The task is to find the pressure that brings the mean nearest-neighbour distance of TiSnPbC (P3m1) to 2.4101 Å, within 0.0020 Å. Each run is a calculation with MACE-MPA-0 in MACE. Calculations are available only at the following settings: 0, 1, 2 and 4 GPa.

The search starts at 0 GPa, which gives 2.4193 Å.

The current value is too high. We recall that pressure usually brings the atoms closer together. This points to 1 GPa as the next setting, and the calculation gives 2.4103 Å.

This lies within the tolerance of the target, so the search ends.